### Selecting from crystals of space group Fm-3m that contain sulfur by density

Among 11 crystals of space group Fm-3m that contain sulfur, a crystal with a density of 4.674 g/cm³, within 0.200 g/cm³, is sought. The candidates are calculated individually with PBE in VASP 6.6.1. Known values of mean atomic mass for the candidates are listed in the following table.

| candidate | mean atomic mass (u) |
|---|---|
| LiPS3 | 26.82 |
| LiW6S | 142.75 |
| Sb7S | 110.55 |
| PtS3 | 72.81 |
| SiTe2S6 | 52.85 |
| NaS7 | 30.93 |
| ZnS3 | 40.39 |
| AlGeS6 | 36.50 |
| Ca2SiS6 | 33.40 |
| SbS3 | 54.48 |
| ZnS7 | 36.23 |

Among crystals of space group Fm-3m that contain sulfur, a higher mean atomic mass has in earlier results mostly gone together with a higher density. The search makes use of this tendency.

The search starts with LiPS3, and the result is 2.317 g/cm³.

The last value being too low, SbS3 follows, with a higher mean atomic mass of 54.48 u. It returns 4.823 g/cm³.

Since the value is sufficiently close to the target of 4.674 g/cm³, this is the crystal that was being looked for. The search required two runs.